This search determined the pressure at which the lattice parameter a of CaS (rock salt) equalled 5.6065 Å within 0.0050 Å, using PBE+D3(BJ) in CP2K. Calculations could be carried out only at 0, 1, 2 and 4 GPa.

Starting at 2 GPa, the calculation returned 5.5798 Å. It was known that pressure usually shortens the lattice parameters. As the value was too low, 1 GPa was chosen next, and it gave 5.6075 Å. This lay within the tolerance, and no further settings were tried. Interpolated between the runs, 5.6065 Å itself would have been obtained at about 1.04 GPa.